## Finding the biaxial strain in the (0001) plane that gives TaV4WC6 (P-6) a target strain normal to the plane

The aim of this search is to find the biaxial strain in the (0001) plane at which the strain normal to the plane of TaV4WC6 (P-6) reaches 0.839 %, within 0.080 %. The question is answered with PET-OMat-S calculations in UPET. Runs can be carried out only at -1.6, -0.8, +0.8 and +1.6 %, so the answer has to be found among these settings.

The search begins at +0.8 %, where the result is -0.376 %. So far the value is too low. Since a crystal that is stretched in a plane usually gets thinner across it, the next setting should lie on the side that corrects this, and -0.8 % was chosen. It gave 0.407 %.

By a linear estimate from the two most recent runs, the target lies at about -1.68 %. The calculation at the nearest available setting, -1.6 %, gives 0.841 %. The value now agrees with the target of 0.839 % within the tolerance, and the search is complete after three runs.